At which biaxial strain in the (010) plane does the density of ScNbPb2O6 (Pmm2) come to 7.71 g/cm³, within 0.02 g/cm³? To answer this, PBE calculations are run in the unnamed code at several settings. Calculations are possible at -4.5, -3, -1.5 and 0 %. Settings in between these values are not covered.

A first run is made at 0 %. It gives 7.41 g/cm³. So far the value is too low. It is known that stretching a crystal usually lowers its density, and this points to -1.5 % as the next setting. The run there returns 7.56 g/cm³. A straight line through the last two runs reaches the target at about -3.0 %. The nearest available setting is -3 %, which gives 7.71 g/cm³. This value matches 7.71 g/cm³ within the tolerance, which ends the search.